This work finds, by PBEsol calculations with Quantum ESPRESSO 7.5, the share of I replaced by Te for which the gap between filled and empty levels of BaI2 (P-62m) equals 0.51 eV to within 0.03 eV. Runs are available at 0, 5.56, 8.33 and 16.67 % and at no intermediate values.

Starting from 16.67 %, the result is 0.11 eV. Starting from the outermost setting produced a result that was too low. This leaves one side of the range, and 8.33 % is tried next, giving 0.41 eV. Linear estimation from the last two points suggests about 5.5 %, so 5.56 % is run next, yielding 0.49 eV. This lies within the tolerance of the target, so the search ends after three runs.